## Finding a target net spin moment per atom among crystals that contain iodine

The task was to find a crystal with a net spin moment per atom of 1.25 μB, within 0.05 μB, among 10 crystals that contain iodine. Calculations used PBEsol in the unnamed plane-wave code, one crystal after another. Each candidate had a mean nearest-neighbour distance from previous calculations. These values are listed below.

| candidate | structure | mean nearest-neighbour distance (Å) |
|---|---|---|
| VNiI2F | P2/m | 2.34 |
| LiVI2F | P2/m | 2.50 |
| CaTiAsI | Pmm2 | 2.65 |
| Cr5P4I4 | P3m1 | 2.45 |
| Na3CrI6 | P-31c | 2.85 |
| Gd2I2NCl | P-4m2 | 2.86 |
| VCuI2F | P2/m | 2.40 |
| PrBi2IO4 | P4/mmm | 2.44 |
| VCr2As2I2 | C2/m | 2.55 |
| VCuHI2 | P2/m | 2.36 |

Earlier results for crystals that contain iodine showed a pattern. Those with a larger mean nearest-neighbour distance mostly had a larger net spin moment per atom. This guided the choice.

1. First came Gd2I2NCl. Its net spin moment per atom was 2.33 μB.
2. That was too high. So a crystal with a smaller mean nearest-neighbour distance came next: VCr2As2I2, with 2.55 Å. It gave 1.26 μB.

This was the one. It met the target of 1.25 μB, and the search ended after two runs.